Search among crystals that contain titanium for a target elastic constant C33

The question addressed was which of 12 crystals that contain titanium would have an elastic constant C33 of 283.76 GPa with a tolerance of 10.00 GPa. Calculations with PET-OMat-S in UPET were performed on one candidate at a time. The table below gives the formation energy of every candidate, as known from previous calculations.

```
candidate   structure  formation energy (eV/atom)
Ti2TaW5        I4/mmm                      −0.019
TiNbH4           R-3m                      −0.382
Ti2MnRh        P4/mmm                      −0.631
ZrTi2NbN4      P4/mmm                      −1.536
TiV2MoN4         P3m1                      −1.075
HfTiCrN3         I4mm                      −1.341
Ti3Mo2C2N3        R3m                      −0.881
TiV3W8          P-4m2                       0.341
Ti2PdSi2       P4/mbm                      −0.797
TiAlCN         P4/mmm                      −0.871
TiNbC2         P4/mmm                      −0.728
TiCrSiC3         P3m1                       0.089
```

In earlier results for crystals that contain titanium, crystals whose formation energy was higher mostly had a lower elastic constant C33. Candidates were chosen with this in mind.

The first calculation, for HfTiCrN3, yielded 458.54 GPa.

Being too high, the result led to the choice of TiNbC2, a crystal with a higher formation energy of −0.728 eV/atom, which yielded 561.33 GPa.

For TiNbC2, the result moved in the wrong direction, so the formation energy alone did not determine the outcome. To lower the result, a candidate with a higher formation energy was selected, namely TiV3W8 (0.341 eV/atom). It gave 283.45 GPa.

This result identified the crystal that had been sought, after three runs.